Steering LiInSe2 (Pna2_1) towards a target volume per atom through the biaxial strain in the (010) plane

We set out to find which biaxial strain in the (010) plane gives LiInSe2 (Pna2_1) a volume per atom of 26.111 Å³, within 0.030 Å³, by calculating with WC in SIESTA 5.4.2. Only certain settings are open to the calculations here, namely -3, -2, -1 and 0 %.

Starting at -3 %, we obtain 25.715 Å³. So far the value is too low. Since stretching a crystal usually gives it more volume, the next setting to try is -2 %, which gives 25.891 Å³. A straight line through the last two runs reaches the target at about -0.7 %. The nearest available setting is -1 %, which gives 26.096 Å³. This falls within the tolerance of the target, and the search ends after three runs.